Among 15 crystals of four elements, we look for one with a maximum zone-centre phonon frequency without LO shift within 20.00 cm⁻¹ of 444.27 cm⁻¹. Calculations with PBEsol in VASP are run for one candidate at a time.

Earlier calculations give the bulk modulus of each candidate, as listed in the table below.

```
candidate,structure,bulk modulus (GPa)
Mg2TiSnO6,R3,159.94
Cd5Te2SeS2,R3m,48.87
AlGa3InP5,R3m,80.46
B5SbAs2P2,Imm2,142.46
GaAg2BiO4,P-3m1,109.70
Si2GeSnO8,Immm,247.73
Ag2HgSiTe4,I-42m,48.48
Ga4Sb2AsP,Cm,62.45
Al5GaAs3P3,P3m1,78.60
BaSn2PbO6,Pmm2,139.88
Cd2HgSeS2,P3m1,57.74
LiLaCdAs2,Pmmm,64.56
Al2GaBi2P,Imm2,51.96
Cs2LiAlH6,Fm-3m,28.35
GaBPN,P3m1,166.83
```

In crystals of four elements, as earlier results show, the maximum zone-centre phonon frequency without LO shift is mostly higher where the bulk modulus is higher. This points to which candidate to take.

1. Our first choice is B5SbAs2P2, and its maximum zone-centre phonon frequency without LO shift is 745.41 cm⁻¹.
2. This is too high, so the next candidate should have a lower bulk modulus: AlGa3InP5, with 80.46 GPa. It gives 450.33 cm⁻¹.

Its value matches the target of 444.27 cm⁻¹ within the tolerance, and the search stops after two runs.